**Locating a prescribed volume per atom among crystals of space group P2/m that contain oxygen**

We seek, among 14 crystals of space group P2/m that contain oxygen, one whose volume per atom is 10.39 Å³ within 0.20 Å³, calculating the volume per atom of one candidate at a time with PET-OMat-S in UPET.

Already available for all candidates is the mean atomic mass:

```
candidate  mean atomic mass (u)
KLaZrTiO6                    41
Zr3SiO8                      36
TaFeS2O2                     55
Si3SnO8                      28
Ti3GeO8                      29
ReWMoO9                      51
Ir3WO8                       74
NbV3O8                       31
BaSrP4O12                    30
Zn2GaAgO4                    47
Ta3NbO8                      64
Ru3WO8                       51
TiV3O8                       27
Ti3SiO8                      25
```

Among crystals of space group P2/m that contain oxygen, a higher mean atomic mass has mostly gone with a larger volume per atom in earlier results. The choice of candidate follows this trend.

Run 1, Ti3SiO8: 10.03 Å³. Below the target, so the choice moves to a higher mean atomic mass. Si3SnO8 (28 u) gives 9.09 Å³. The result for Si3SnO8 moved away from the target, against the rule of thumb. So mean atomic mass is not all that counts. The search continues. Since the last result is too low, the next candidate has a higher mean atomic mass: KLaZrTiO6, at 41 u, giving 13.28 Å³. A straight line through the last two results puts the target at a mean atomic mass of about 32 u. Nearest among those left: NbV3O8 (31 u), which gives 11.04 Å³. Too high, so a crystal with a lower mean atomic mass is next: Ti3GeO8, with mean atomic mass 29 u. It gives 10.48 Å³. This crystal is the one sought, and the search ends.